Calculations with r2SCAN in VASP 6.6.1 are used to determine the biaxial strain in its plane at which the band gap of ZrSnSe2S2 (single layer) equals 0.158 eV, within 0.004 eV. Calculations are available only at the following settings: -0.5, 0, +0.5 and +1 %.

At 0 %, the first run yields 0.184 eV.

The result exceeds the target. To establish the direction, a second run is made at -0.5 %. It gives 0.159 eV.

This meets the target within the tolerance. In total, two runs were needed.